Determination of the strain along [100] under uniaxial stress at which WMoN2 (Imm2) attains a specified Fermi velocity

The task is to find the strain along [100] under uniaxial stress at which WMoN2 (Imm2) has a Fermi velocity of 5.768 ×10⁵ m/s, to within 0.009 ×10⁵ m/s. The answer is sought through PBE calculations in VASP 6.6.1. Runs can be performed only at -2, -1, 0, +1 and +2 %.

At +1 %, the starting point, the result is 5.705 ×10⁵ m/s. Since the result is too low and its trend with the setting is not yet known, a further run follows at +2 %, with 5.618 ×10⁵ m/s. Drawing a straight line through the two latest results gives roughly +0.3 %. The run is made at 0 %, the nearest available, and returns 5.764 ×10⁵ m/s. That result lies within the tolerance, and the search is complete.